Question: which of 11 crystals of three elements has a bulk modulus of 181.3 GPa, within 6.0 GPa? The bulk modulus is calculated with PET-MAD-S 1.6+D3(BJ) in UPET, one candidate at a time. The volume per atom of every candidate is known from earlier calculations and listed below.

```
candidate         structure  volume per atom (Å³)
ZnCd2Te3                 C2                 32.16
AlGa4P5                 I-4                 20.00
Si4PbC5               I-4m2                 11.64
KLuS2                  R-3m                 24.04
PbTiO3     cubic perovskite                 12.06
Zr4SeS7                P3m1                 23.05
Ga5AsP4                 R3m                 20.39
MgGeN2                 P3m1                 11.80
SnSiO4                F-43m                 22.11
TiSn2S6                C2/m                 21.79
CdHgI4                P-4m2                 40.31
```

For crystals of three elements, earlier results suggest that the bulk modulus is mostly lower where the volume per atom is larger, so the choice follows the volume per atom.

AlGa4P5 comes first. Its bulk modulus is 81.7 GPa. The result is too low. Next comes Si4PbC5, whose volume per atom is smaller (11.64 Å³). It gives 190.6 GPa. The linear estimate from the last two results is a volume per atom of about 12.35 Å³. The closest remaining candidate is PbTiO3, at 12.06 Å³: 180.0 GPa. That matches the target of 181.3 GPa, so this is the crystal sought, found after three runs.